Question: which of 10 crystals of space group P4_2/nmc that contain boron has a volume per atom of 9.73 Å³, within 0.01 Å³? The volume per atom is calculated with PBE in VASP, one candidate at a time.

Each candidate's mean atomic mass is known beforehand and listed below.

| candidate | mean atomic mass (u) |
|---|---|
| LuCo4B4 | 50.44 |
| TbCo4B4 | 48.66 |
| YCo4B4 | 40.88 |
| TmCo4B4 | 49.77 |
| HoCo4B4 | 49.32 |
| GdCo4B4 | 48.47 |
| ErCo4B4 | 49.58 |
| YNi4B4 | 40.77 |
| ErFe4B4 | 48.21 |
| DyCo4B4 | 49.05 |

Since a higher mean atomic mass has mostly meant a smaller volume per atom for crystals of space group P4_2/nmc that contain boron in earlier results, the next candidate is picked by its mean atomic mass.

1. First up is DyCo4B4, at 9.69 Å³.
2. The result is too low. Next comes GdCo4B4, whose mean atomic mass is lower (48.47 u). It gives 9.80 Å³.
3. This is too high. The next candidate should have a higher mean atomic mass. TbCo4B4, at 48.66 u, gives 9.73 Å³.

This is the crystal that was wanted, and the search ends.